## Finding a wanted band gap among crystals that contain magnesium

Question: which of 16 crystals that contain magnesium has a band gap of 2.815 eV, within 0.200 eV? The band gap is calculated with PBEsol in Quantum ESPRESSO 7.5, one candidate at a time. The structures were relaxed beforehand with PBE, a different method.

Each candidate's mean atomic mass is known beforehand and listed below.

| candidate | structure | mean atomic mass (u) |
|---|---|---|
| CaMgF4 | Cmcm | 23.4 |
| MgZrF6 | Fm-3m | 28.7 |
| MgGeSn2O6 | R3 | 43.0 |
| MgAg | CsCl type | 66.1 |
| Ca2Mg4Bi3As | Cm | 87.9 |
| MgZnIn4O8 | F-43m | 48.4 |
| Mg6SiSn2 | Immm | 45.7 |
| MgZnO2 | P4/mmm | 30.4 |
| MgZn2 | P6_3/mmc | 51.7 |
| MgMoH2O5 | P-1 | 22.5 |
| Mg4Se3S | Pm-3m | 45.8 |
| MgZn5Cd2Te8 | P3m1 | 99.8 |
| MgO | Pm-3n | 20.2 |
| CaMgF4 | Pmn2_1 | 23.4 |
| MgZnPbN2 | P2/c | 65.0 |
| MgZn2O3 | P6_3mc | 33.8 |

The choice is guided by earlier results for crystals that contain magnesium: a higher mean atomic mass has mostly come with a smaller band gap. First candidate: Ca2Mg4Bi3As, with a band gap of 0.392 eV. To go up, the next choice is MgZnPbN2, whose mean atomic mass of 65.0 u is lower. It gives 0.000 eV. Against the rule of thumb, MgZnPbN2 lands further from the target. The mean atomic mass alone does not decide the result, and the search continues. Since the result falls short of the target, the next candidate is chosen with a lower mean atomic mass. This is MgZn2O3, with a mean atomic mass of 33.8 u, and its calculation yields 1.254 eV. The result is too low. Next comes MgO, whose mean atomic mass is lower (20.2 u). It gives 2.805 eV. With this result the search has found its crystal, after four runs.